Finding the biaxial strain in the (001) plane that sets the density of GeSnSeS (P2_1/m)

At which biaxial strain in the (001) plane does the density of GeSnSeS (P2_1/m) reach 5.33 g/cm³, within 0.01 g/cm³? Calculations with r2SCAN+rVV10 in VASP answer this. Only the values -2, -1, 0, +1 and +2 % can be sampled in the calculations.

We start at +1 %. The result is 5.10 g/cm³. The last value was too low. It is known that stretching a crystal usually lowers its density. This points to 0 % as the next setting. The run gave 5.17 g/cm³. The last two runs, joined by a straight line, point to about -2.3 %. At -2 %, the nearest available setting, the result is 5.33 g/cm³. The value is within the tolerance. No further runs are needed. The search took three runs.